# Dependence of the ionisation energy of HgCdTe2 (P3m1) on thickness of a film with (11-20) faces

To locate the thickness of a film with (11-20) faces that brings the ionisation energy of HgCdTe2 (P3m1) to 5.158 eV (tolerance 0.010 eV), we carried out a series of PBE calculations with Quantum ESPRESSO. Calculations are available only at the following settings: 4.7, 7, 9.4 and 11.7 Å.

At 7 Å, the calculation gives 5.318 eV. As the result lies above the target and a single run does not indicate which way to proceed, we tried 4.7 Å, which gives 5.380 eV.

The last step went in the wrong direction, so the next run was made on the other side, at 9.4 Å. It gives 5.233 eV. The last step went in the right direction but not far enough, so the next run was made further on, at 11.7 Å. It gives 5.162 eV. With the target of 5.158 eV reproduced within the tolerance, the search is complete.